Which of 15 crystals of space group I4/m has a maximum zone-centre phonon frequency without LO shift of 557.50 cm⁻¹, to within 20.00 cm⁻¹? The maximum zone-centre phonon frequency without LO shift is obtained candidate by candidate from PBEsol calculations in the unnamed plane-wave code.

Values of volume per atom for the candidates, obtained in earlier calculations, are collected in the table below.

```
candidate  volume per atom (Å³)
LaTaPb2O6                  15.1
Sc4AlN5                    10.6
BaPt4Si4                   18.2
Sr2HfTaO6                  13.2
Sr2ZrPbO6                  14.1
Sr2FePbO6                  12.8
Y5AuTe4                    27.6
ThZn4C4                    12.6
Ba2AgSbO6                  14.4
Ag4TeSe5                   20.9
Sn4S5                      23.8
Ba2HfPbO6                  14.9
Y4ScAs5                    23.0
ScTaPb2O6                  13.2
Sr2ZrTaO6                  13.3
```

Among crystals of space group I4/m, a larger volume per atom has in earlier results mostly gone together with a lower maximum zone-centre phonon frequency without LO shift, and the selection follows this relation. Calculated first, Sc4AlN5 has a maximum zone-centre phonon frequency without LO shift of 592.96 cm⁻¹. As the result exceeds the target, the next candidate has a larger volume per atom. This is ThZn4C4, at 12.6 Å³, which gives 557.75 cm⁻¹. ThZn4C4 meets the target with 557.75 cm⁻¹, after two runs.